Search over volume per atom for Be2C (antifluorite). Target pressure: 8.7 GPa within 0.7 GPa. Each run is a PBEsol calculation in the unnamed code. The available settings are 6.408, 6.464, 6.576, 6.675, 6.723, 6.74 and 6.836 Å³. No others can be run.

Run 1, at 6.74 Å³: -2.1 GPa. The value so far is too low. It is known that a smaller volume means a higher pressure. So the next setting is 6.723 Å³. It gives -1.5 GPa.

By a straight line through the last two results, the target lies near 6.434 Å³. 6.408 Å³ is the closest setting available. It yields 9.0 GPa. This is close enough. The search is complete after three runs.

The runs described so far are collected in the table below, first to last.

| volume per atom (Å³) | pressure (GPa) |
|---|---|
| 6.74 | -2.1 |
| 6.723 | -1.5 |
| 6.408 | 9.0 |